# Finding a crystal with a given formation energy among crystals of space group Pmmn

Which of 11 crystals of space group Pmmn has a formation energy of -0.36 eV/atom, within 0.06 eV/atom? We calculate the formation energy one candidate at a time with PET-OMat-S in UPET. For each candidate, the mean nearest-neighbour distance from earlier calculations is as follows.

```
candidate,mean nearest-neighbour distance (Å)
AlCu,2.5464
Cu3Bi,2.5948
NiSi,2.3525
Ni3Pd,2.5047
NbNi3,2.5322
Cu2AgSn,2.7350
NiAg2Sn,2.7529
HfTaN2,2.2272
Ti2CN,2.1343
Cu2AuSn,2.7191
Cu3Pb,2.5828
```

The choice is guided by earlier results for crystals of space group Pmmn: where the mean nearest-neighbour distance is larger, the formation energy is mostly higher as well.

1. First up is Ti2CN: -1.37 eV/atom.
2. Too low. Moving to a larger mean nearest-neighbour distance, we try Cu3Bi (2.5948 Å) and get 0.14 eV/atom.
3. The linear estimate from the last two results is a mean nearest-neighbour distance of about 2.4423 Å. Ni3Pd, with 2.5047 Å, is nearest among those left and gives 0.05 eV/atom.
4. With the result too high, we turn to NiSi, which has a smaller mean nearest-neighbour distance (2.3525 Å). Result: -0.46 eV/atom.

After four runs, no untried candidate has a mean nearest-neighbour distance between 2.3525 Å and 2.5047 Å, which is the range where the results and the search rule place the wanted crystal. Closest was NiSi, with -0.46 eV/atom.